At which strain along [100] under uniaxial stress does the volume per atom of TiPt7Si5Ge3 (Pm) come to 15.301 Å³, within 0.004 Å³? This question is addressed by LDA calculations performed with SIESTA. Runs are available exclusively at 0, +0.75, +1.5 and +2.25 %, and no intermediate settings were examined.

An initial run at +1.5 % yields 15.333 Å³. The result to date is too high. It is established that stretching a crystal usually gives it more volume, so the search continues with 0 %, for which a value of 15.274 Å³ is obtained. A linear estimate from the two latest runs gives approximately +0.69 %. Running at the nearest available setting, +0.75 %, yields 15.303 Å³. Agreement with 15.301 Å³ is thus achieved within the tolerance, concluding the search after three runs.